## Screening of crystals of three elements for a target shear modulus

Which of 12 crystals of three elements has a shear modulus of 29 GPa, within 3 GPa, is examined here with SevenNet-l3i5 in SevenNet, the shear modulus being calculated for one candidate at a time.

Earlier calculations provide the volume per atom for each candidate, as summarized below.

| candidate | structure | volume per atom (Å³) |
|---|---|---|
| NbCo2Ru | P4/mmm | 13.233 |
| B3AsO6 | C2 | 11.341 |
| NaAu2N | P4/mmm | 21.244 |
| SrCa3O4 | R-3m | 15.020 |
| W2MoC3 | Cm | 10.562 |
| Sc6In2O | Fm-3m | 20.230 |
| W3SeO12 | R-3 | 12.599 |
| Sr2Cd5Co5 | P-6m2 | 20.392 |
| HfTiC2 | P3m1 | 13.692 |
| TiNbCo6 | P-6m2 | 11.893 |
| MnNiBi2 | P-3m1 | 21.622 |
| Ba5Se4O | I4/mmm | 34.560 |

For crystals of three elements, it is known from earlier results that the shear modulus is mostly lower where the volume per atom is larger. This relation served as a guide in the search.

The first crystal examined is Ba5Se4O, and its shear modulus is 18 GPa.

This result is too low, so a crystal with a smaller volume per atom is taken next: MnNiBi2, with a volume per atom of 21.622 Å³. It gives 27 GPa.

The target of 29 GPa is reached within the tolerance, and the search was completed after two runs with this crystal.